Biaxial strain in the (001) plane at which Cs2PtI6 (Fm-3m) attains the wanted in-plane stress

At which biaxial strain in the (001) plane does the in-plane stress of Cs2PtI6 (Fm-3m) come to 0.268 GPa, within 0.040 GPa? This is answered by r2SCAN calculations carried out in GPAW 26.7.0. Results can be obtained at -2.4, -1.2, +1.2 and +2.4 % and at no intermediate or additional settings.

The calculation at -2.4 % yields -0.490 GPa.

It is known that more stretching needs more tensile stress. With the current value too low, -1.2 % was therefore chosen next, and -0.215 GPa was obtained.

A straight line through the last two runs reaches the target at about +0.9 %. The nearest available setting is +1.2 %, which gives 0.166 GPa.

The linear estimate based on the last two runs is +1.8 %. Taking the nearest available setting, +2.4 %, yields 0.292 GPa.

This is within the tolerance, and the search ends.

A complete list of the runs, in chronological order, is given below.

| strain (%) | in-plane stress (GPa) |
|---|---|
| -2.4 | -0.490 |
| -1.2 | -0.215 |
| 1.2 | 0.166 |
| 2.4 | 0.292 |